Which biaxial strain in the (100) plane gives LiTaO3 (C2/c) the right volume per atom

So, for LiTaO3 (C2/c): which biaxial strain in the (100) plane brings its volume per atom to 12.32 Å³, to within 0.02 Å³? We'll work it out with MACE-MPA-0, using MACE. The runs are limited to -3, -2, -1 and 0 %, with nothing in between.

The first run, at 0 %, gives 12.49 Å³.

We know that stretching a crystal usually gives it more volume. With the current value too high, the sensible next step is -1 %, and that gives 12.32 Å³. This is close enough to 12.32 Å³, within the tolerance, so the search is done after two runs.